Using PBEsol in VASP, we searched for the strain along [010] under uniaxial stress giving a uniaxial stress of −2.5 GPa for TiW3 (C2/m), to within 0.5 GPa. The search was limited to the settings for which runs were possible, namely -2, -1, +1 and +2 %.

We started at +2 %, which gave 5.0 GPa. The result so far was too high. It is known that more stretching needs more tensile stress, so −1 % was chosen next and gave −2.8 GPa.

This was within the tolerance, and the search ended after two runs. By interpolation, the setting for exactly −2.5 GPa was about −0.88 %.